**PbS (rock salt): adjusting biaxial strain in the (001) plane to reach a set minimum direct gap**

The question was at which biaxial strain in the (001) plane the minimum direct gap of PbS (rock salt) reaches 0.76 eV, within 0.01 eV. We answered it with r2SCAN calculations in VASP. Runs were only possible at 0, +1, +2 and +3 %.

At 0 %, the first calculation gave 0.70 eV.
After the first run at the end of the range gave too low a value, the only settings left were on one side of it. We ran +1 % next. The result was 0.76 eV.
It lay within the tolerance, and the search stopped there.